Which of these 9 crystals of space group Cmmm has a mean nearest-neighbour distance of 2.50 Å, within 0.02 Å? We find out by calculating one candidate after another with PBE in VASP 6.6.1. Each candidate with its mean atomic mass, which we already have:

\begin{tabular}{lr}
\hline
candidate & mean atomic mass (u) \\
\hline
ZrVSi2 & 49.58 \\
AlCu2B2 & 35.14 \\
ZrGeO4 & 37.98 \\
ErNbO4 & 54.03 \\
Nb4CN3 & 53.21 \\
BaNi2AsP & 72.12 \\
HfSiSe4 & 87.08 \\
CeNi4Ge & 74.59 \\
Lu3NbO7 & 66.35 \\
\hline
\end{tabular}

In earlier results for crystals of space group Cmmm, mean atomic mass and mean nearest-neighbour distance mostly rise together: a higher mean atomic mass, a larger mean nearest-neighbour distance. That tells us where to look. First candidate: ZrGeO4. Its mean nearest-neighbour distance comes out at 1.96 Å. Since that is too low, we pick a crystal with a higher mean atomic mass, namely CeNi4Ge at 74.59 u. It gives 2.51 Å. That matches the target of 2.50 Å, so this crystal is the one, found after two runs.